### Search over biaxial strain in the (001) plane for the mean nearest-neighbour distance of Cs2Pt3Se2S2 (Fmm2)

Looking for the biaxial strain in the (001) plane that gives Cs2Pt3Se2S2 (Fmm2) a mean nearest-neighbour distance of 2.684 Å (within 0.002 Å). Using PBEsol in VASP. The available settings are -2, -1, 0, +1 and +2 %. Nothing in between can be run.

First run at 0 %: 2.677 Å. Value too low at this point. Stretching a crystal usually moves its atoms apart, so we try +2 % next. The run gives 2.687 Å. By a straight line through the last two points, the target lies at about +1.4 %. The run at +1 %, the closest setting available, gives 2.683 Å. The result is within the tolerance. The search is finished after three runs.

All runs so far, in the order they were made:

| strain (%) | mean nearest-neighbour distance (Å) |
|---|---|
| 0 | 2.677 |
| 2 | 2.687 |
| 1 | 2.683 |